The goal here is to find, among 11 crystals that contain indium, one with a minimum direct gap of 1.0 eV, within 0.2 eV. Candidates were calculated one after another with PBE+D3(BJ) in Quantum ESPRESSO 7.5. The crystal structures were relaxed beforehand with PBEsol, a different method from the one used for the values here. Below are the candidates with their mean atomic mass, a property known in advance.

```
candidate         mean atomic mass (u)
Ga2In2AsP3 (R3m)                 67.12
InF3 (R-3c)                      42.95
In2SbCl (Pmn2_1)                 96.71
Al3In2As5 (R3m)                  68.52
GaInP2 (P-4m2)                   61.62
Ga3In2P5 (C2)                    59.37
AlInSe3 (R32)                    75.74
InF3 (ReO3 type)                 42.95
Al2GaInO6 (Cm)                   33.45
Ga2InP3 (P3m1)                   57.86
Al2GaInO6 (R3)                   33.45
```

For crystals that contain indium, previous calculations suggest a simple rule: where the mean atomic mass is higher, the minimum direct gap is mostly smaller. The next candidate is picked accordingly. Starting with Al3In2As5, the calculated minimum direct gap is 0.7 eV. Too low, so we looked for a lower mean atomic mass. The choice is Ga2In2AsP3, whose mean atomic mass is 67.12 u, and the result is 0.2 eV. With Ga2In2AsP3 the value went the wrong way, contrary to the rule of thumb. Clearly the mean atomic mass does not decide everything, and the search goes on. Since the value is too low, the next candidate should have a lower mean atomic mass. That is Ga3In2P5, at 59.37 u, and it yields 1.3 eV. A straight-line estimate through the last two results lands at a mean atomic mass of about 61.48 u. Since GaInP2, at 61.62 u, is closest among the rest, it was run next and gave 1.0 eV. This crystal meets the target of 1.0 eV and is the one we wanted. The search took four runs.